Volume per atom of BN (Fmm2) as a function of biaxial strain in the (010) plane

The question is this. At what biaxial strain in the (010) plane does the volume per atom of BN (Fmm2) reach 8.87 Å³, within 0.02 Å³? We answer it with LDA calculations in ABINIT. Runs are only possible at -1, -0.5, 0, +0.5 and +1 %.

At 0 %, the starting point, the value is 8.79 Å³. The current value is too low. It is known that stretching a crystal usually gives it more volume. This points towards +1 %, which gives 8.96 Å³. A straight line through the last two runs reaches the target at about +0.47 %. The nearest setting available is +0.5 %. It gives 8.87 Å³. That lies within the tolerance. The search is complete after three runs.